**Looking through crystals that contain indium for a suitable transverse speed of sound**

Using MACE with MACE-MPA-0, the transverse speed of sound is calculated for one candidate at a time, to find which of 8 crystals that contain indium has a value of 0.93 km/s, within 0.05 km/s.

Earlier calculations give the mean nearest-neighbour distance for every candidate, as shown in the following table.

| candidate | mean nearest-neighbour distance (Å) |
|---|---|
| GaInCu2O4 (P-6m2) | 1.9264 |
| In4Au (Ccce) | 2.8871 |
| GaIn3Sb4 (Cm) | 2.7755 |
| GaInBiAs (Cm) | 2.6376 |
| LiInGe (half-Heusler) | 2.7578 |
| GaInCdS4 (P222) | 2.3817 |
| Ca2YInSe5 (Cmc2_1) | 2.7746 |
| Y2InN3 (Pmmm) | 2.4127 |

For crystals that contain indium, previous calculations suggest that a larger mean nearest-neighbour distance usually goes together with a smaller value of the transverse speed of sound. The search made use of this trend.

The first candidate is GaIn3Sb4, and its transverse speed of sound comes out as 1.91 km/s.

The result lies above the target, so In4Au is tried next, as its mean nearest-neighbour distance is larger (2.8871 Å). It gives 0.90 km/s.

Since this lies within the tolerance, this crystal is the one being searched for.